Calculations with PBEsol in GPAW 26.7.0 are used to find the thickness of a hydrogen-capped film with (10-10) faces at which the electron affinity of SiGe (wurtzite) comes to 3.691 eV, allowing a deviation of 0.008 eV. The available settings are restricted to 6.8, 10.2, 13.6 and 16.9 Å, and no intermediate values can be computed.

The first run, at 6.8 Å, gives 3.560 eV. The first run used a setting at one end of the available range, and its result was too low. Only settings on one side therefore remain, and the next run uses 10.2 Å, which gives 3.646 eV. Since the last result approached the target without reaching it, the setting is moved further on, to 16.9 Å, yielding 3.722 eV. The runs at 10.2 Å and 16.9 Å enclose the target. At 13.6 Å, lying between these settings, the value is 3.692 eV. This result agrees with the target of 3.691 eV within the tolerance, and the search ends after four runs.

The runs described above are listed below in the order in which they were carried out.

```
thickness (Å)  electron affinity (eV)
6.8                             3.560
10.2                            3.646
16.9                            3.722
13.6                            3.692
```